**Screening crystals that contain oxygen for a chosen value of the density**

To find which of 10 crystals that contain oxygen reaches a density of 5.6 g/cm³ within 0.2 g/cm³, the candidates are calculated one by one with LDA in VASP 6.6.1.

Each candidate's mean atomic mass is known in advance, as the following table shows.

| candidate | structure | mean atomic mass (u) |
|---|---|---|
| SrO | zinc blende | 51.8 |
| KInW2O6 | Fm-3m | 61.8 |
| Sr2ZnHO6 | Fm-3m | 33.8 |
| CaO | zinc blende | 28.0 |
| CaO | NiAs type | 28.0 |
| TiO2 | P6/mmm | 26.6 |
| MgO | zinc blende | 20.2 |
| ZnO | NiAs type | 40.7 |
| As2O3 | Fd-3m | 39.6 |
| Al2O3 | P1 | 20.4 |

For crystals that contain oxygen, earlier results indicate that a higher mean atomic mass usually comes with a higher density. The search uses this as a guide. Starting with CaO (zinc blende), the calculation gives 2.8 g/cm³. The result is too low, so the next candidate should have a higher mean atomic mass: ZnO, at 40.7 u, which gives 7.1 g/cm³. From a straight line through the last two points, a mean atomic mass of about 36.3 u should meet the target. The nearest candidate left is Sr2ZnHO6, at 33.8 u, giving 5.5 g/cm³. Since the result is close enough to the target of 5.6 g/cm³, this is the crystal sought, found after three runs.